# Matching a target Young's modulus within crystals of space group Pm-3m

The task is to find, among 8 crystals of space group Pm-3m, one with a Young's modulus of 216 GPa ± 8 GPa. The candidates are calculated one after another with PBE in the unnamed plane-wave code. Values of mean nearest-neighbour distance, known from earlier calculations, are as follows for each candidate.

<table>
<tr><th>candidate</th><th>mean nearest-neighbour distance (Å)</th></tr>
<tr><td>Sn4As3P</td><td>2.8789</td></tr>
<tr><td>CaB6</td><td>1.8706</td></tr>
<tr><td>Lu3ScS4</td><td>2.6752</td></tr>
<tr><td>Zn3CdO4</td><td>2.2346</td></tr>
<tr><td>Hf3InN4</td><td>2.3047</td></tr>
<tr><td>Al8Fe4Co3Ni</td><td>2.4667</td></tr>
<tr><td>Y4BiSb3</td><td>3.1176</td></tr>
<tr><td>Sn4AsP3</td><td>2.8253</td></tr>
</table>

For crystals of space group Pm-3m, earlier results suggest that a larger mean nearest-neighbour distance usually comes with a lower Young's modulus, so the choice follows that trend.

For Y4BiSb3, chosen first, the result is 88 GPa. The last value is too low. Choosing a smaller mean nearest-neighbour distance leads to Lu3ScS4, with a mean nearest-neighbour distance of 2.6752 Å, which gives 119 GPa. Since the value falls short of the target, we turn to a crystal with a smaller mean nearest-neighbour distance, Zn3CdO4 (2.2346 Å). Its result is 143 GPa. The result is below the target. The next candidate should have a smaller mean nearest-neighbour distance, and CaB6 (mean nearest-neighbour distance 1.8706 Å) gives 213 GPa. This matches the target of 216 GPa within the tolerance. The crystal sought has been found.